### Search among films with (001) faces for a target ionisation energy

The question is which of 11 films with (001) faces has an ionisation energy of 6.09 eV, within 0.10 eV. The ionisation energy is calculated for one candidate at a time with revTPSS in VASP 6.6.1. All structures had been relaxed beforehand, with PBEsol. Values of band gap, known for each candidate from previous calculations, are summarised in the following table.

```
candidate     crystal structure                     film  band gap (eV)
ZnP2(001)                     –   14 Å, P at the surface            1.6
Ba2ZnO3(001)               C2/c                    6.2 Å            2.4
SnS2(001)                 Fd-3m                   10.4 Å            1.1
CaBr2(001)                 Pnnm                   10.8 Å            4.8
SnSO(001)                 P2_13                   11.5 Å            1.2
ZrHfO4(001)                   –    7 Å, O at the surface            3.8
LiCl(001)             rock salt                    5.1 Å            6.2
Zn3SbP5(001)                  –  14 Å, Sb at the surface            1.3
MgO(001)                      –   8 Å, Mg at the surface            3.8
KF(001)               rock salt                   21.2 Å            5.5
CaF2(001)                  Pnma                   13.9 Å            6.8
```

For films with (001) faces, earlier results indicate that the ionisation energy is mostly higher when the band gap is larger. This trend was applied when selecting candidates.

MgO(001) is calculated first, and its ionisation energy comes out as 5.20 eV. The value lies below the target, and a candidate with a larger band gap is taken: KF(001) (5.5 eV), which gives 6.03 eV. The target of 6.09 eV is met by KF(001), with 6.03 eV. Two runs were needed.